Crystals that contain nickel with a target maximum atomic spin moment: a computational search

To identify which of 12 crystals that contain nickel has a maximum atomic spin moment of 2.73 μB within 0.05 μB, we compute the maximum atomic spin moment of individual candidates sequentially with vdW-DF-cx in SIESTA. Prior to these calculations, all structures had been relaxed using PBEsol.

The following table gives the density of states near the Fermi level of the candidates, taken from previous calculations.

| candidate | DOS within 0.2 eV of the Fermi level (states/eV per atom) |
|---|---|
| CoNiRu (P3m1) | 1.5 |
| Mn2GaTlNi4 (R-3m) | 0.6 |
| CrFeCoNi (Pmm2) | 1.0 |
| FeNiPdPt (R3m) | 1.0 |
| Fe2Co3Ni3 (P4mm) | 0.8 |
| AlCoNiCu (P4mm) | 1.0 |
| Co4Ni (Immm) | 1.1 |
| MnFeCoNi (Pmm2) | 1.2 |
| Fe4Co2NiPt (Cmmm) | 1.1 |
| HfFeCoNi (Pmm2) | 0.9 |
| CoNiPt2 (Cmmm) | 1.3 |
| Fe2NiRu2 (I4mm) | 1.3 |

For crystals that contain nickel, prior data suggest that the density of states near the Fermi level and the maximum atomic spin moment move in opposite directions: a higher density of states near the Fermi level mostly coincides with a smaller maximum atomic spin moment. This relation is used to guide the search.

The search starts with CoNiRu, which gives 1.21 μB. The value lies below the target. The next candidate, HfFeCoNi, has a lower density of states near the Fermi level of 0.9 states/eV per atom and gives 2.62 μB. The result being too low, the search proceeds to Fe2Co3Ni3, whose density of states near the Fermi level of 0.8 states/eV per atom is lower. It returns 2.70 μB. Accordingly, this is the crystal in question, and the search ends here.